From 14 films with (11-20) faces that contain sulfur, a crystal is to be identified whose minimum direct gap is 1.61 eV, within 0.08 eV. The minimum direct gap is obtained one candidate at a time from PBEsol calculations in VASP.

Earlier calculations provide the mean nearest-neighbour distance for every candidate, as shown below.

```
candidate	crystal structure	film	mean nearest-neighbour distance (Å)
SrCa4S5(11-20)	R-3m	4.0 Å	2.6509
NaBiSeS(11-20)	R3m	4.1 Å	2.6025
SnPbSeS(11-20)	R3m	6.3 Å	2.6414
MgCd3Te2S2(11-20)	R3m	10.8 Å	2.5740
Cd2SeS(11-20)	P3m1	4.2 Å	2.4821
InAgTeS(11-20)	R3m	4.0 Å	2.4141
Sn2SeS(11-20)	R-3m	8.3 Å	2.6710
Pb3SeS2(11-20)	P-3m1	8.4 Å	2.7472
MgZn2S3(11-20)	P3m1	3.9 Å	2.2511
CdHgSeS(11-20)	P3m1	4.2 Å	2.4782
Pb2SeS(11-20)	R-3m	8.5 Å	2.7612
GeSnTeS(11-20)	R3m	8.2 Å	2.5749
CdS(11-20)	wurtzite	12.4 Å	2.4849
Zn4TeS3(11-20)	P3m1	9.8 Å	2.3201
```

The choice is guided by earlier results for films with (11-20) faces that contain sulfur: where the mean nearest-neighbour distance is larger, the minimum direct gap mostly takes a smaller value.

1. Starting with Sn2SeS(11-20), the calculated minimum direct gap is 0.82 eV.
2. To raise the result, the search moves to a smaller mean nearest-neighbour distance: CdS(11-20), with 2.4849 Å, gives 1.64 eV.

This crystal is therefore the one sought, and the search ends.